### Tuning the minimum direct gap of WMoO6 (Amm2) by shear strain between [010] and [001]

The question for WMoO6 (Amm2) is which shear strain between [010] and [001] puts its minimum direct gap at 2.68 eV, allowing 0.01 eV either way. We find out with HSE06 calculations in VASP 6.6.1. The crystal structures had been relaxed with PBE before these calculations. The settings available for the runs were 0, +1.12, +2.25 and +3.38 %, and no others.

The search begins at 0 %, with a result of 2.76 eV. With the first run at an extreme setting and its value too high, every remaining setting lies on one side of it. Of these, we take +1.12 % next, and it gives 2.72 eV.

A linear estimate from the last two runs puts the target near +2.2 %, so we run at +2.25 %, the closest setting available, and get 2.68 eV. That is close enough to the target of 2.68 eV, and the search stops after three runs.